The question is which of 9 bismuth-doped crystals has a substitution energy of 3.386 eV, within 0.100 eV. I calculate the substitution energy with MACE-MPA-0+D3(BJ) in MACE 0.3.16, one candidate at a time. The distance to the site's neighbours of each candidate is known from earlier calculations and appears in the table below.

\begin{tabular}{lrrr}
\hline
candidate & crystal structure & defect & mean distance to neighbours (Å) \\
\hline
Ga2CdSe4 & I-4 & Bi-doped, cell of 35 atoms & 2.830 \\
SnSb2Te4 & – & Bi-doped, sheet, cell of 28 atoms & 3.138 \\
HfPtSnSe6 & P3m1 & Bi-doped, cell of 36 atoms & 2.844 \\
ZnTe & wurtzite & Bi-doped, cell of 36 atoms & 2.670 \\
HgSe & P3\_221 & Bi-doped, cell of 24 atoms & 2.774 \\
SbSeI & Pnma & Bi-doped, cell of 24 atoms & 3.020 \\
WMoSeS3 & P3m1 & Bi-doped, cell of 24 atoms & 2.674 \\
Si3Ge3N8 & R3 & Bi-doped, cell of 28 atoms & 2.182 \\
BaSnF4 & P4/nmm & Bi-doped, cell of 24 atoms & 2.226 \\
\hline
\end{tabular}

Among bismuth-doped crystals, a larger distance to the site's neighbours mostly goes with a lower substitution energy, according to earlier results. That guides which candidate I try. First comes Bi-doped SbSeI. Its substitution energy is 0.978 eV. That is too low, so I take a crystal with a smaller distance to the site's neighbours next: Bi-doped ZnTe, whose distance to the site's neighbours is 2.670 Å. It gives 1.615 eV. Since the result lies below the target, I pick Bi-doped BaSnF4, whose distance to the site's neighbours is smaller at 2.226 Å. It gives 0.949 eV. The value for Bi-doped BaSnF4 moves away from the target, which shows that the distance to the site's neighbours is not the whole story. Since the result lies below the target, I pick Bi-doped Si3Ge3N8, whose distance to the site's neighbours is smaller at 2.182 Å. It gives 3.382 eV. That is within the tolerance, so this is the crystal the search was for.